# A target elastic constant C33 among crystals of space group P3m1

Which of 9 crystals of space group P3m1 has an elastic constant C33 of 105 GPa, within 9 GPa? Calculations with MACE-MPA-0 in MACE, one candidate at a time, can find out. Previous calculations supply the mean nearest-neighbour distance for all of the candidates, collected here.

```
candidate  mean nearest-neighbour distance (Å)
CaZn2SbAs                                 2.72
AuPd3SnBi                                 2.81
ZrHfNb2N4                                 2.24
Si5SnPbC5                                 2.00
Ge3Sn2Pb3                                 2.73
GaIn5As5P                                 2.62
AlBiAsP                                   2.54
Ti2MnCN2                                  2.06
Si4GeC                                    2.15
```

Earlier results for crystals of space group P3m1 show that those with a larger mean nearest-neighbour distance mostly have a lower elastic constant C33, which helps guide the choice. A calculation for ZrHfNb2N4 opens the search and yields 539 GPa. Too high, then. Next is AuPd3SnBi, whose mean nearest-neighbour distance of 2.81 Å is larger, and it yields 108 GPa. That matches the target of 105 GPa, so this crystal is the one sought.